Here is the search for an electron affinity of 3.510 eV, within 0.060 eV, among 8 films that contain indium. Each candidate was calculated in turn with optB88-vdW in SIESTA. Before these calculations, I relaxed the structures with PBE. The table below collects the band gap of the candidates from earlier calculations.

```
candidate       crystal structure    film  band gap (eV)
In2SbAs(100)                P-4m2   6.8 Å          0.347
Y2ScInN4(010)                  Cm   8.4 Å          0.836
InN(10-10)               wurtzite  15.5 Å          0.217
AlGaInP3(010)                Imm2   6.0 Å          0.525
Lu2In3N5(010)                Immm   9.5 Å          0.194
In2AsP(110)                 I-42d   4.3 Å          1.744
GaInAs2(11-20)               P3m1   4.2 Å          1.783
Sc3InN4(010)                 C2/m   8.1 Å          0.397
```

For films that contain indium, previous results suggest that the band gap and the electron affinity mostly move in opposite directions. Candidates with a larger band gap should therefore have a smaller electron affinity, and I chose on that basis.

First up was InN(10-10), with a result of 5.063 eV.

The value was above the target. Going to a larger band gap meant In2AsP(110), at 1.744 eV, which gave 3.543 eV.

Since this is within the tolerance, this crystal is the answer, found after two runs.